The task is to find the biaxial strain in the (0001) plane at which BeO (wurtzite) has a mean nearest-neighbour distance of 1.6382 Å, within 0.0009 Å, using PBE calculations in VASP 6.6.1. Here the choice is restricted: a run can be set up at -1.5, -1, -0.5 and 0 %, but nowhere else.

The first run, at 0 %, gives 1.6561 Å. It is well established that stretching a crystal usually moves its atoms apart. Given that the current value is too high, -1 % is the natural next choice, and it yields 1.6439 Å.

A straight line through the last two runs reaches the target at about -1.47 %. The nearest available setting is -1.5 %, which gives 1.6378 Å. That is within the tolerance, so the search ends after three runs.

The table that follows gathers every run in this search, from first to last.

| strain (%) | mean nearest-neighbour distance (Å) |
|---|---|
| 0 | 1.6561 |
| -1 | 1.6439 |
| -1.5 | 1.6378 |